Here the goal is an effective electron mass of 0.649 mₑ for BiSCl (Pnma), to within 0.020 mₑ, by adjusting the pressure. I did the calculations with r2SCAN+D3(BJ) in GPAW. My runs are limited to 0, 1.5, 3 and 6 GPa, with nothing in between.

I started at 3 GPa and got 0.818 mₑ. That is too high, and one run doesn't tell me which way to go, so I made a second run at 0 GPa. It gives 0.659 mₑ. That is within the tolerance, so I stopped there.